Adjusting the strain along [001] under uniaxial stress to set the volume per atom of Li2O (antifluorite)

For Li2O (antifluorite), the aim was to find the strain along [001] under uniaxial stress at which the volume per atom came to 8.459 Å³, to within 0.010 Å³. This was done by calculations with BEEF-vdW, using VASP 6.6.1. No settings other than 0, +1.5, +3 and +4.5 % could be used for the runs.

Starting at 0 %, the calculation gave 8.255 Å³.
Because stretching a crystal usually gives it more volume, and the value up to this point was too low, +1.5 % was taken as the next setting. It yielded 8.359 Å³.
A linear estimate from the last two runs placed the target near +2.9 %. The run was made at the nearest available setting, +3 %, and gave 8.454 Å³.
This result met the target of 8.459 Å³ within the tolerance, which ended the search after three runs.